Crystals that contain nitrogen screened for band gap

I used PW91 in ABINIT to find which of 8 crystals that contain nitrogen reaches a band gap of 1.58 eV. The tolerance was 0.08 eV, and each run covered one candidate. I took structures that had already been relaxed with PBEsol. For all candidates, the mean atomic mass is known beforehand:

| candidate | structure | mean atomic mass (u) |
|---|---|---|
| Ga3As2N | Cmc2_1 | 62 |
| Si3Ge3N8 | R3 | 30 |
| Ga3P2N | Cmc2_1 | 48 |
| Al2Ga3InN6 | Cm | 38 |
| GaInN2 | P3m1 | 53 |
| Cr2N | P-31m | 39 |
| ScGa2N3 | P3m1 | 38 |
| Ta2N | P-31m | 125 |

I went by a trend seen in earlier results for crystals that contain nitrogen. Those with a higher mean atomic mass mostly have a smaller band gap.

Al2Ga3InN6 came first. Its band gap is 1.83 eV. Too high, so I picked Ga3P2N, whose mean atomic mass is higher at 48 u. Its result is 1.61 eV. That matches the target of 1.58 eV. The search ends with this crystal, after two runs.